Task: find which of 14 crystals that contain strontium has a mean nearest-neighbour distance of 2.57 Å, within 0.03 Å. Mean nearest-neighbour distance is calculated one candidate at a time with optB88-vdW in SIESTA. Candidates and their mean atomic mass, known beforehand:

| candidate | structure | mean atomic mass (u) |
|---|---|---|
| SrNi2Ge2 | I4/mmm | 70 |
| BaSrLaRuO6 | R3 | 56 |
| Sr2TiRuO6 | P4/mmm | 42 |
| SrTe | rock salt | 108 |
| SrC2 | I4/mmm | 37 |
| SrHfAl2O6 | R32 | 42 |
| SrTaO3 | cubic perovskite | 63 |
| SrO | zinc blende | 52 |
| Sr2NbSnO6 | P4/mmm | 48 |
| Sr2LaNbO6 | Fm-3m | 50 |
| BaSrTi2O6 | I4mm | 42 |
| SrGe2 | I4/mmm | 78 |
| SrCaF4 | R-3m | 34 |
| SrSi2 | I4/mmm | 48 |

Earlier results for crystals that contain strontium mostly pair a higher mean atomic mass with a larger mean nearest-neighbour distance. The next candidate is chosen on that basis.

1. SrSi2 is calculated first and gives 2.52 Å.
2. The result is below target. Next is Sr2LaNbO6, with a higher mean atomic mass of 50 u, giving 2.24 Å.
3. Sr2LaNbO6 shifted the value the wrong way. Mean atomic mass does not account for everything here. SrNi2Ge2 follows, chosen for its higher mean atomic mass of 70 u. Result: 2.57 Å.

That meets the target within the tolerance. This crystal is the one sought, and the search ends here.